# Matching a required electron affinity within films with (11-20) faces

Goal: pick, from 8 films with (11-20) faces, a crystal with an electron affinity of 2.917 eV within 0.060 eV. The electron affinity comes from HSE06@PBE runs in GPAW, one candidate at a time. These calculations use structures previously relaxed with PBEsol.

Earlier calculations supply the band gap for every candidate. The table collects these values.

| candidate | crystal structure | film | band gap (eV) |
|---|---|---|---|
| NaYSO(11-20) | P3m1 | 6.4 Å | 3.7 |
| AlGa2SbP2(11-20) | – | 8 Å, Sb at the surface | 1.5 |
| MgZnS2(11-20) | R3m | 5.8 Å | 3.9 |
| Ca2SbCl(11-20) | P3m1 | 9.2 Å | 1.9 |
| GaAlN2(11-20) | – | 8 Å, Al at the surface | 3.4 |
| Ga2AsP(11-20) | P3m1 | 5.9 Å | 1.5 |
| GaAlP2(11-20) | P3m1 | 7.7 Å | 2.5 |
| Mg2SeS(11-20) | R-3m | 5.6 Å | 1.4 |

Among films with (11-20) faces, those with a larger band gap mostly have a smaller electron affinity, according to earlier results. We use this to choose the next candidate.

1. The search begins with AlGa2SbP2(11-20). Its electron affinity comes out at 3.884 eV.
2. Above target. Next comes GaAlP2(11-20), with a larger band gap (2.5 eV), and the result is 3.648 eV.
3. That is too high, so the next candidate has a larger band gap: GaAlN2(11-20), at 3.4 eV. It gives 3.163 eV.
4. The linear estimate from the last two results points to a band gap near 3.9 eV. We take MgZnS2(11-20) (3.9 eV), the nearest of those left, and get 2.940 eV.

This crystal meets the target of 2.917 eV, so the search ends after four runs.